Locating a crystal with a specified elastic constant C12 among crystals that contain niobium

Among 13 crystals that contain niobium, a crystal with an elastic constant C12 of 169.33 GPa, within 7.00 GPa, was sought. Candidates were calculated one after another with SevenNet-0 in SevenNet. Values of the volume per atom for all candidates came from earlier calculations and are shown below.

```json
[
  {"candidate": "KSrNb2O6 (P4/mmm)", "volume per atom (Å³)": 13.475},
  {"candidate": "TiNb2CN2 (P-6m2)", "volume per atom (Å³)": 10.969},
  {"candidate": "Hf2Nb2CrN5 (R3m)", "volume per atom (Å³)": 10.931},
  {"candidate": "NbAlPb2O6 (P4/mmm)", "volume per atom (Å³)": 12.679},
  {"candidate": "EuNb2O6 (P4/mmm)", "volume per atom (Å³)": 14.254},
  {"candidate": "Ba3Zr2NbO9 (P4/mmm)", "volume per atom (Å³)": 15.091},
  {"candidate": "TaNbN2 (P-6m2)", "volume per atom (Å³)": 11.021},
  {"candidate": "Nb3Al3C5 (P6_3/mmc)", "volume per atom (Å³)": 11.593},
  {"candidate": "TiNbCo4 (F-43m)", "volume per atom (Å³)": 12.525},
  {"candidate": "NbW2CN2 (P3m1)", "volume per atom (Å³)": 10.768},
  {"candidate": "NbSiC2 (P-4m2)", "volume per atom (Å³)": 12.385},
  {"candidate": "NbO2 (rutile)", "volume per atom (Å³)": 12.218},
  {"candidate": "La2NbVO8 (I-4)", "volume per atom (Å³)": 14.193}
]
```

Earlier results for crystals that contain niobium showed that those with a larger volume per atom mostly had a lower elastic constant C12, and this guided the choice of candidates.

The calculation for NbW2CN2, the first candidate, gave 286.09 GPa. The value exceeded the target, and NbAlPb2O6, whose volume per atom of 12.679 Å³ was larger, was calculated next. It gave 107.14 GPa. From the last two results, a straight line suggested a volume per atom of about 12.015 Å³. Among those left, NbO2 was nearest at 12.218 Å³, and its result was 246.60 GPa. A straight line through the last two results gave about 12.473 Å³ for the volume per atom at the target. The candidate left closest to this was TiNbCo4, at 12.525 Å³, and it gave 166.59 GPa. The search therefore ended with this crystal, which came within the tolerance of the target.